Lattice parameter a of Si7Ge (Cm) as a function of pressure

For Si7Ge (Cm), we look for the pressure at which the lattice parameter a equals 12.755 Å within a tolerance of 0.004 Å. The answer is found by running PBEsol calculations in the unnamed code at several settings. Because runs are possible only at 0, 0.5, 1, 1.5 and 2 GPa, any setting outside this list lies beyond what the data set can address.

At 0 GPa, the starting point, the calculation yields 12.801 Å. The result up to here was too high. Given that pressure usually shortens the lattice parameters, the appropriate next setting was 1 GPa, and it gave 12.755 Å. The result falls within the tolerance around the target 12.755 Å, which ended the search after two runs.